The question is which of 10 crystals of space group P6_3/mmc has a maximum zone-centre phonon frequency without LO shift of 1008 cm⁻¹, within 30 cm⁻¹. It is answered by calculating the maximum zone-centre phonon frequency without LO shift of the candidates one by one, with r2SCAN+rVV10 in VASP.

Before the search is started, the known values of mean nearest-neighbour distance for the candidates are listed, taken from earlier calculations.

| candidate | mean nearest-neighbour distance (Å) |
|---|---|
| BP | 1.85 |
| GeC | 1.86 |
| VSe2 | 2.49 |
| MoS2 | 2.40 |
| SiC | 1.78 |
| MgAgBO3 | 1.69 |
| GaP | 2.24 |
| MoTe2 | 2.72 |
| MoSe2 | 2.53 |
| CrSe2 | 2.41 |

From earlier results it is known that, for crystals of space group P6_3/mmc, the maximum zone-centre phonon frequency without LO shift is mostly lower when the mean nearest-neighbour distance is larger. This rule, which is limited to crystals of space group P6_3/mmc, is followed here.

To begin with, the maximum zone-centre phonon frequency without LO shift of MoTe2 is calculated. It is 292 cm⁻¹.

This result is too low, so a crystal with a smaller mean nearest-neighbour distance is chosen next: GeC, whose mean nearest-neighbour distance is 1.86 Å. It gives 867 cm⁻¹.

The value is too low. The next candidate is therefore MgAgBO3, whose mean nearest-neighbour distance of 1.69 Å is smaller, and 1227 cm⁻¹ is found for it.

From the last two results, a straight line suggests a mean nearest-neighbour distance of about 1.79 Å. The candidate closest to this is SiC, with 1.78 Å, and a value of 1023 cm⁻¹ is found.

The target, 1008 cm⁻¹, is met within the tolerance, so the search ends with this crystal after four runs.